Crystals of space group R3m screened for a given volume per atom

The question was which of 10 crystals of space group R3m would give a volume per atom of 11.953 Å³, with a tolerance of 0.600 Å³. Candidates were calculated one after the other with PET-MAD-S 1.6+D3(BJ) in UPET.

The mean atomic mass of each candidate was already known and is listed below.

\begin{tabular}{lr}
\hline
candidate & mean atomic mass (u) \\
\hline
InBi3Se3S3 & 107.49 \\
ZnHgS2 & 82.52 \\
AlGa3In3As7 & 78.93 \\
BaSiN2 & 48.36 \\
InGaZnO4 & 44.85 \\
CuInS2 & 60.62 \\
AlIn4As5 & 86.09 \\
Sn2AsP & 85.83 \\
VAlC2 & 25.49 \\
Si4GeC5 & 24.50 \\
\hline
\end{tabular}

We used a trend seen in earlier results for crystals of space group R3m: a higher mean atomic mass mostly went with a larger volume per atom.

1. CuInS2 was taken first, and its volume per atom came out at 19.217 Å³.
2. With the result too high, we chose VAlC2, whose mean atomic mass of 25.49 u was lower. Its calculation gave 11.638 Å³.

With this result close enough to 11.953 Å³, the search among the crystals was complete.